**Screening crystals of 5 elements for a wanted band gap**

Here the search is over 13 crystals of 5 elements for a band gap of 0.89 eV, allowing 0.20 eV. The calculations are done one at a time with r2SCAN in GPAW 26.7.0. The table below lists the mean atomic mass of each candidate, which is known in advance.

```
candidate,structure,mean atomic mass (u)
AlGa3In2Sb3As3,Cm,87.99
NbW4MoSi8Ge4,Amm2,79.97
Cd2Hg2TeSeS2,Amm2,112.09
Ba2SrHf4PbO12,I4/mmm,73.77
MnH4BrClO2,Cm,22.92
ZnAl2In2CdO8,Imm2,42.10
Co2Pd2BiSbAs2,Pmm2,101.41
Zr2Hf2NbC3N2,Imm2,69.64
LaTiFePbO6,F-43m,54.58
CsRb3Li2In2Cl12,R3m,52.91
BaAg2GeSeS3,Cm,75.11
BaSr3Ca2Mo2O12,P-4m2,43.21
Cs2CdSeSO6,R3m,53.20
```

Earlier results show that, for crystals of 5 elements, those with a higher mean atomic mass mostly have a smaller band gap. The choice of candidates follows this.

The first candidate, Co2Pd2BiSbAs2, gives 0.00 eV.

Too low, so the next choice is AlGa3In2Sb3As3, whose mean atomic mass is lower at 87.99 u. The result is 0.17 eV.

A linear estimate based on the last two results points to a mean atomic mass of around 31.15 u. I took MnH4BrClO2, whose mean atomic mass of 22.92 u is closest, and got 2.95 eV.

From a straight line through the two most recent results, the target should sit at a mean atomic mass of about 71.14 u. The best match left is Zr2Hf2NbC3N2 at 69.64 u, giving 0.00 eV.

Fitting a straight line to the last two results suggests a mean atomic mass of about 55.54 u. Among the remaining candidates, LaTiFePbO6 (54.58 u) is nearest, and it gives 0.99 eV.

That is within tolerance, so this crystal is the answer to the search.